Suppose we need a crystal with a maximum zone-centre phonon frequency without LO shift of 657.85 cm⁻¹, within 40.00 cm⁻¹, from a set of 12 crystals that contain gallium. Calculations with SevenNet-0 in SevenNet are done for one candidate after another. The table below lists the volume per atom of each candidate, taken from earlier calculations.

```
candidate   structure  volume per atom (Å³)
GaIn6Sb7          R3m                35.604
AlGaB2N4         P3m1                 8.475
GaRu3      Cu3Au type                13.958
GaIn7N8          Pmm2                15.607
MnGaNiRh         Pmmm                13.351
GaAg6Bi          Pmm2                19.907
Cr3GaP          Pm-3m                15.099
YGaIn2O6           R3                12.783
TiGa           P4/mmm                15.706
GaIn2N3          Imm2                14.578
Sc2AlGaO6          R3                10.541
ZrGaH3           Cmcm                10.226
```

The choice is guided by a trend seen in earlier results for crystals that contain gallium: a larger volume per atom mostly comes with a lower maximum zone-centre phonon frequency without LO shift.

The search opens with GaAg6Bi, whose maximum zone-centre phonon frequency without LO shift is 149.41 cm⁻¹. The value lies below the target, so the next candidate should have a smaller volume per atom. We choose Sc2AlGaO6 (10.541 Å³) and obtain 655.73 cm⁻¹. That settles the search: this crystal is the one that was looked for.